For Mg3ZnO4 (R-3m), which biaxial strain in the (10-10) plane gives a volume per atom of 9.13 Å³, within 0.01 Å³? We answer this with calculations in LAMMPS, using rigid-ion Morse. Only the settings -2.25, -1.5, -0.75 and 0 % are available for calculation.

The first run, at -0.75 %, gives 9.31 Å³. As things stand the result is too high. We know that stretching a crystal usually gives it more volume, and this points towards -2.25 %. That setting gives 9.13 Å³. With 9.13 Å³ at -2.25 %, the result is close enough to 9.13 Å³, and the search ends after two runs.